Calculations with PBE in the unnamed code serve to establish the biaxial strain in the (100) plane at which ZrTi3Si4 (Cmc2_1) attains an in-plane stress of 7.44 GPa, within 0.80 GPa. The available runs are restricted to the settings -3, -1.5, +1.5 and +3 %.

Starting at −1.5 %, the calculation returns −4.27 GPa.

As the current value is too low and more stretching needs more tensile stress, the search moves to +3 %. The result there is 6.90 GPa.

This lies within the tolerance, and the search is complete after two runs.